### Which of the films with (100) faces reaches a given electron affinity

Among 15 films with (100) faces, we look for one with an electron affinity of 4.227 eV within 0.100 eV, calculating the electron affinity with PBE in the unnamed code for one candidate at a time.

Previous calculations already determine the band gap for every candidate, which the table summarises.

```
candidate        crystal structure    film  band gap (eV)
Al2O3(100)                    Pbcn   7.1 Å           3.96
Al3AsN2(100)                  Imm2   6.6 Å           1.78
Nb2S5(100)                      C2  11.7 Å           0.71
Ga2TeS2(100)                I4_1md  14.5 Å           1.81
AlIn2As2N(100)                Imm2   7.7 Å           0.15
ZnCd4Te5(100)                 Imm2   6.9 Å           1.51
CsAuBr3(100)                I4/mmm  11.9 Å           0.94
ZrHfO4(100)                   P2_1   5.1 Å           3.45
In5AsP4(100)                  Imm2   4.2 Å           1.77
GaAlAs2(100)                Pmn2_1  10.1 Å           0.85
ZrO2(100)                 P4_2/nmc   5.4 Å           2.65
AlGaO3(100)                   C2/m  11.9 Å           3.09
Al2BN3(100)                 Cmc2_1   4.5 Å           1.73
Ga6Sb2AsP3(100)                 C2  12.3 Å           0.84
Sc3GaN4(100)                I4/mmm   6.7 Å           1.05
```

Among films with (100) faces, a larger band gap mostly goes with a smaller electron affinity, according to earlier results. The search uses this to pick the next candidate.

Our first calculation, for AlGaO3(100), gives an electron affinity of 4.014 eV.

The value falls short of the target, so we move to ZrO2(100), whose band gap of 2.65 eV is smaller. It gives 2.301 eV.

With ZrO2(100), the search moves away from the target instead of toward it, so the band gap is not the only factor. To bring the result up, we take a crystal with a smaller band gap, namely Nb2S5(100) at 0.71 eV. Its result is 5.592 eV.

The last two results, joined by a straight line, point to a band gap of about 1.51 eV. Among the candidates left, ZnCd4Te5(100) with 1.51 eV is nearest, and its result is 3.777 eV.

From a linear estimate through the last two results, the target lies at a band gap of about 1.31 eV. The closest remaining crystal, Sc3GaN4(100) (1.05 eV), gives 2.811 eV.

For Sc3GaN4(100), the result departs from the target despite the rule of thumb. The band gap alone does not determine the outcome. Since the result is too low, the next candidate has a smaller band gap. We choose GaAlAs2(100) (0.85 eV) and obtain 4.282 eV.

With this value within the tolerance, the search has found its crystal after six runs.